The task is to find the biaxial strain in the (0001) plane at which MgZnSe2 (P3m1) has a volume per atom of 24.28 Å³, to within 0.05 Å³. The calculations use PET-MAD-S 1.6 in UPET 0.3.1. Our choice is restricted to -1.6, -0.8, 0, +0.8 and +1.6 %, because these are the only settings at which a run can be done.

The starting run at 0 % comes out at 24.54 Å³. The value so far is too high. Since stretching a crystal usually gives it more volume, the next run uses −0.8 %, which gives 24.29 Å³. This is close enough to 24.28 Å³, so the search is complete after two runs.